Search over share of Sn replaced by Ge for a wanted Debye temperature of Si3Sn (Fmm2)

The share of Sn replaced by Ge at which the Debye temperature of Si3Sn (Fmm2) reaches 352.5 K, within 5.0 K, was determined by calculations with PET-MAD-S 1.6 in UPET. Runs can only be carried out at the following settings: 0, 33.3, 66.7 and 100 %.

The first run, at 66.7 %, gave 414.0 K. Too high a value was obtained, and one run does not show which way to go. A second run at 100 % gave 449.4 K. A straight line through the last two runs reaches the target at about 9 %. The nearest available setting, 0 %, was run next and gave 355.5 K. This agrees with the target of 352.5 K within the tolerance. In total, three runs were made.